Here the task is to find, among 13 crystals that contain silicon, a crystal whose minimum direct gap is 4.84 eV, with a tolerance of 0.20 eV. Each candidate is calculated separately with LDA, running VASP 6.6.1. For every candidate the mean atomic mass is known in advance, as the following table shows.

| candidate | structure | mean atomic mass (u) |
|---|---|---|
| SiC | Pnnm | 20.0 |
| TiSi2C3 | I-4m2 | 23.3 |
| SiO2 | Cmcm | 20.0 |
| SiPbS4 | P-4m2 | 60.6 |
| Zn4Si3GeAs8 | P-4 | 63.6 |
| Li8SiO6 | P6_3cm | 12.0 |
| Si3Ge3N8 | P-6 | 29.6 |
| SiTeO4 | Cmmm | 36.6 |
| SiSn3S8 | R-3m | 53.4 |
| Hf3Si3N8 | R3 | 52.3 |
| HfSi3O8 | P2/m | 32.6 |
| SiGe | Ama2 | 50.4 |
| Si11Ge | Pmm2 | 31.8 |

Earlier results for crystals that contain silicon show that those with a higher mean atomic mass mostly have a smaller minimum direct gap. I use this to guide my choice.

To begin, I calculate SiSn3S8 and obtain a minimum direct gap of 0.82 eV. Since the value lies below the target, I choose a crystal with a lower mean atomic mass. This is SiC (20.0 u), which gives 1.70 eV. Too low, then. I move to Li8SiO6, whose mean atomic mass is lower at 12.0 u, and get 4.92 eV. That meets the target 4.84 eV within the tolerance, so the search ends with this crystal.